# Search for a target transverse speed of sound in a set of crystals of space group C2/m

Which of 10 crystals of space group C2/m has a transverse speed of sound of 3.009 km/s, within 0.060 km/s? The transverse speed of sound is calculated for one candidate at a time with PET-OMat-S in UPET.

For each candidate, the mean nearest-neighbour distance has already been calculated. These values are as follows.

\begin{tabular}{lr}
\hline
candidate & mean nearest-neighbour distance (Å) \\
\hline
Ni2BC & 1.78 \\
Al3NiPtRu & 2.57 \\
Mn2FeCo5 & 2.45 \\
LiPSe2 & 2.40 \\
ZrHf2WC4 & 2.26 \\
HfMo2N3 & 2.19 \\
Ni7RuSi4 & 2.34 \\
Zr2NbWC4 & 2.25 \\
TiMo2SnS8 & 2.44 \\
WMoSi2Ge2 & 2.65 \\
\hline
\end{tabular}

In earlier results for crystals of space group C2/m, the mean nearest-neighbour distance and the transverse speed of sound mostly move in opposite directions, so that a larger mean nearest-neighbour distance tends to accompany a lower transverse speed of sound. This informs the choice of candidate.

For the first candidate, ZrHf2WC4, the transverse speed of sound comes out as 3.920 km/s.

The result is too high, so a crystal with a larger mean nearest-neighbour distance is taken next: Al3NiPtRu, with a mean nearest-neighbour distance of 2.57 Å. It gives 2.785 km/s.

A linear estimate places the target at a mean nearest-neighbour distance of about 2.51 Å. The closest remaining choice, Mn2FeCo5 with 2.45 Å, returns 2.982 km/s.

Since the value is sufficiently close to the target of 3.009 km/s, this is the crystal that was being looked for. The search required three runs.